## Finding the share of Se replaced by S that gives BeSe (zinc blende) the wanted lattice parameter a

I want to know at which share of Se replaced by S the lattice parameter a of BeSe (zinc blende) comes to 5.18 Å, within 0.01 Å. To find out, I run PET-OMat-S calculations in UPET 0.3.1. For this question, I am limited to 0, 25, 50, 75 and 100 %.

I begin at 25 %, which gives 5.10 Å. The value so far is too low, but I do not yet know which way to go. A second run at 0 % gives 5.18 Å. This result lies within the tolerance of the target value, so no further run is needed.